Which pressure gives ZnPbS2 (R-3m) the lattice parameter a we want?

For ZnPbS2 (R-3m), which pressure gives a lattice parameter a of 3.78 Å, within 0.01 Å? I find out by running PW91 calculations in GPAW 26.7.0. You can choose among 0, 2, 4 and 6 GPa, since these are the settings at which runs can be done.

I begin with 2 GPa, which yields 3.85 Å.

The current result is too high. I use the fact that pressure usually shortens the lattice parameters to choose the side, and run 6 GPa. The result is 3.78 Å.

The result lies within the tolerance, so I am done after two runs.